Runs with SevenNet-l3i5 in SevenNet determine at which biaxial strain in the (001) plane the volume per atom of ZrSnPb2O6 (Pm) equals 14.94 Å³, within 0.02 Å³. Our setup supports runs at -0.75, 0, +0.75 and +1.5 % only.

At 0 %, the first calculation yields 14.81 Å³.
The current result is too low, and stretching a crystal usually gives it more volume. The next run therefore uses +0.75 % and yields 14.94 Å³.
That is within the tolerance, which ends the search after two runs.